## Finding the strain along [110] under uniaxial stress that gives CaO (rock salt) the wanted uniaxial stress

Here's a search for the strain along [110] under uniaxial stress at which CaO (rock salt) has a uniaxial stress of -5.3 GPa (tolerance 0.5 GPa). All runs are r2SCAN+rVV10, done in VASP. Only -2.4, -1.2, +1.2 and +2.4 % are available as settings for the runs, so intermediate values can't be checked directly.

First run: -1.2 %, giving -2.5 GPa.

As the value is too high and more stretching needs more tensile stress, the search shifts to -2.4 %. That run gave -5.0 GPa. This one is inside the tolerance, which ends the search.